At which pressure does the mean nearest-neighbour distance of GaB3Sb2As2 (P3m1) reach 2.104 Å, within 0.003 Å? I answered this with PET-OMAD-S calculations in UPET. Runs are possible at 0, 4, 8 and 12 GPa and at no other settings.

First run: 0 GPa, result 2.175 Å. The result so far is too high. Since pressure usually brings the atoms closer together, I moved to 4 GPa, which gives 2.147 Å.

The linear estimate from the last two points is about 10.1 GPa. I ran the closest available setting, 12 GPa, and got 2.105 Å. This meets the target of 2.104 Å within the tolerance, and I stopped after three runs.